## Picking a crystal by its elastic constant C11: a look at crystals of space group P3m1 that contain carbon

Out of 11 crystals of space group P3m1 that contain carbon, which one comes to an elastic constant C11 of 440 GPa, within 7 GPa? We check the candidates one after another with PBEsol in Quantum ESPRESSO. The table below collects the formation energy of each candidate, taken from earlier calculations.

| candidate | formation energy (eV/atom) |
|---|---|
| TaWC | -0.3876 |
| MoSi3C4 | 0.0108 |
| Si3PbC4 | 0.3536 |
| Si4SnC5 | 0.0443 |
| WSi3C4 | 0.0254 |
| TiWC | -0.5191 |
| TaNbC | -0.6113 |
| InSiCN | -0.1228 |
| SiSnC2 | 0.4109 |
| ZrGeC2 | 0.2491 |
| TiSi3C4 | -0.1683 |

Among crystals of space group P3m1 that contain carbon, a higher formation energy has mostly gone together with a lower elastic constant C11 in earlier results. That helps decide which candidate to try.

1. We start with ZrGeC2, which comes out at 252 GPa.
2. The result is below the target, so we turn to a crystal with a lower formation energy, namely TiWC (-0.5191 eV/atom), which gives 477 GPa.
3. The last two results, joined by a straight line, reach the target at a formation energy of about -0.3928 eV/atom. Among the remaining crystals, TaWC is nearest with -0.3876 eV/atom, giving 547 GPa.
4. Contrary to the rule of thumb, TaWC takes us further from the target. The formation energy is clearly not the whole story, but the search continues. With the value too high, Si4SnC5 comes next for its higher formation energy of 0.0443 eV/atom, and it gives 425 GPa.
5. A straight line through the last two results puts the target at a formation energy of about -0.0088 eV/atom. Of the crystals left, MoSi3C4 comes closest, at 0.0108 eV/atom, and it gives 445 GPa.

That matches the target of 440 GPa, so this crystal is the one the search was after.